The pressure is varied until the lattice parameter c of TiTaVGe3 (Imm2), calculated with PBEsol in GPAW 26.7.0, lies within 0.020 Å of 10.398 Å. The choice is limited to 0, 5, 10 and 15 GPa, since runs are possible only there.

Starting at 0 GPa, the value is 10.757 Å. The value so far is too high. Since pressure usually shortens the lattice parameters, the next setting is 10 GPa, which gives 10.499 Å. A straight line through the last two runs reaches the target at about 13.9 GPa. The nearest available setting, 15 GPa, gives 10.393 Å. The search therefore ends, since the result is within the tolerance.